Calculations with VASP at the r2SCAN level are applied to 11 films with (110) faces, one at a time, to find a crystal whose electron affinity is 3.973 eV within 0.100 eV.

Previous calculations have established the band gap for each candidate, and the table that follows gathers these results.

```
candidate       crystal structure                     film  band gap (eV)
TaAgS3(110)                  Cmcm                    6.5 Å            0.6
NaLuSeS(110)               I4_1md                   11.9 Å            2.5
InSb(110)             zinc blende                   13.9 Å            0.8
Ge2N2O(110)                Cmc2_1                   19.7 Å            2.6
ZnSe(110)             zinc blende                    8.0 Å            2.4
TiCoSb(110)          half-Heusler                    6.2 Å            0.1
GaN(110)              zinc blende                    8.0 Å            1.9
InN(110)              zinc blende                    8.9 Å            0.6
CsKF2(110)                 P4/mmm                    5.7 Å            5.1
ZrSeS(110)                   Imma                   10.7 Å            0.9
Al7Sb2As5(110)                  –  14 Å, Sb at the surface            0.6
```

For films with (110) faces, earlier results show that the band gap and the electron affinity mostly move in opposite directions, with a larger band gap usually coinciding with a smaller electron affinity, and the search made use of this. Beginning with CsKF2(110), one obtains an electron affinity of 0.357 eV. Since the target is undershot, the next candidate is InSb(110), whose band gap is smaller at 0.8 eV, and it returns 3.948 eV. At 3.948 eV, InSb(110) meets the target, completing the search in two runs.